Reaching a target density in TaAl5CuMo (P4/mmm) by adjusting the biaxial strain in the (001) plane

Using SevenNet-0 in SevenNet 0.13.0, we look for the biaxial strain in the (001) plane that brings the density of TaAl5CuMo (P4/mmm) to 6.622 g/cm³, with a tolerance of 0.010 g/cm³. The available settings are limited to -3, -2, -1 and 0 %.

Our first try is at 0 %, which gives 6.469 g/cm³. Our current value is too low, and stretching a crystal usually lowers its density. The search therefore moves to -2 %, which gives 6.616 g/cm³. This is close enough to the target, and no further runs are needed.